Target: mean nearest-neighbour distance of AgPtRu2 (P3m1) equal to 2.65 Å, tolerance 0.01 Å. Variable: biaxial strain in the (0001) plane. Method: r2SCAN. Program: VASP 6.6.1. Runs are available only at the following settings: -3, -1.5, 0, +1.5 and +3 %.

The first run is made at 0 % and gives 2.67 Å.
The current result is too high. It is known that stretching a crystal usually moves its atoms apart. Accordingly, -1.5 % is chosen next. Result: 2.65 Å.
The tolerance is met. No further runs are made.